Calculations with VASP, using G0W0@PBEsol, are performed candidate by candidate in order to find which of 11 crystals of four elements has a minimum direct gap of 1.2 eV, within 0.2 eV. Structural relaxation had been carried out in advance with PBEsol.

The table below gives the mean atomic mass of each candidate, which is known in advance.

```
candidate  structure  mean atomic mass (u)
AlGa2InP4      P-4m2                    51
InGaZnO4         R3m                    45
GaInAsP          R3m                    73
AlGa2SbP2      I-4m2                    58
SrLi2SnS4      I-42m                    44
LiSiBSe4         I-4                    52
Be3CdSe3S        R3m                    51
SrLiAlF6        P312                    26
Y2AlGaO6       P-6m2                    37
GaInBP3         P3m1                    48
MgZnCdSe3       P3m1                    73
```

Earlier results for crystals of four elements show that those with a higher mean atomic mass mostly have a smaller minimum direct gap, and this guides the choice of candidate.

1. The calculation for Y2AlGaO6, the first candidate, yields 5.2 eV.
2. This is too high, so a crystal with a higher mean atomic mass is taken next: AlGa2SbP2, whose mean atomic mass is 58 u. It gives 1.2 eV.

As the value lies within the tolerance of the target, this crystal is the one sought, found after two runs.